For Si4SnC5 (I-4), the pressure is sought that yields a lattice parameter a of 7.054 Å, with a tolerance of 0.006 Å. Answers are obtained from PBEsol calculations carried out with GPAW 26.7.0. The set of settings at which runs were possible comprises 0, 3, 6 and 12 GPa and no others.

An initial calculation at 0 GPa yields 7.089 Å.

The current value is too high. As pressure usually shortens the lattice parameters, the appropriate next setting is 3 GPa, for which the calculation returned 7.055 Å. With this result inside the tolerance, the search is complete after two runs in total.